**Selecting from crystals of three elements for a required volume per atom**

We look for a crystal with a volume per atom of 10.97 Å³, give or take 0.70 Å³, among 13 crystals of three elements. Each candidate is calculated in turn with PBE in VASP 6.6.1. Each candidate's mean atomic mass is already available and is shown in the table.

| candidate | structure | mean atomic mass (u) |
|---|---|---|
| RbVBr3 | P6_3/mmc | 75.2 |
| Ta3SbO10 | P4mm | 58.9 |
| RuPbO4 | Cmmm | 62.0 |
| MgScB4 | Immm | 18.8 |
| HfFeSb | Pmc2_1 | 118.7 |
| TaCrP2 | Imm2 | 73.7 |
| V3NiC3 | Cmcm | 35.4 |
| Zr2NiAs2 | P6_3/mmc | 78.2 |
| K2PtCl6 | Fm-3m | 54.0 |
| Fe8Co7Ni | P4/mmm | 57.4 |
| Ga5InN6 | P2/m | 45.6 |
| La5Mn3In2 | I2_13 | 108.9 |
| ZrHfMo4 | F-43m | 108.9 |

For crystals of three elements, earlier calculations show that the volume per atom is mostly larger where the mean atomic mass is higher. We made use of this trend when choosing candidates. For RbVBr3, the first candidate, the calculated volume per atom is 32.26 Å³. Since the value is too high, the next choice is MgScB4, with a lower mean atomic mass of 18.8 u. Its result is 9.87 Å³. The last result falls short, so we go to V3NiC3, where the mean atomic mass is higher (35.4 u). The calculation gives 8.73 Å³. V3NiC3 did not behave as the rule of thumb predicts, so the mean atomic mass is not all that counts. The search continues from here. To bring the value up, we take Ga5InN6, which has a higher mean atomic mass (45.6 u). This gives 10.57 Å³. This crystal is the one the search was after. Finding it took four runs in total.